This search determined the share of Se replaced by S at which the lattice parameter a of CdPbTeSe (R3m) equalled 7.682 Å within 0.008 Å, using RPBE in SIESTA. The available settings were limited to 0, 33.3, 66.7 and 100 %, and no runs were made at other values.

Starting at 100 %, the calculation returned 7.507 Å. The first run, at an extreme setting, had fallen short of the target. With only one direction open, 33.3 % came next. Its result was 7.626 Å.

From the last two runs, a linear estimate placed the target at roughly 2 %. The nearest setting available was 0 %, which gave 7.677 Å. With this value inside the tolerance, the search was complete after three runs.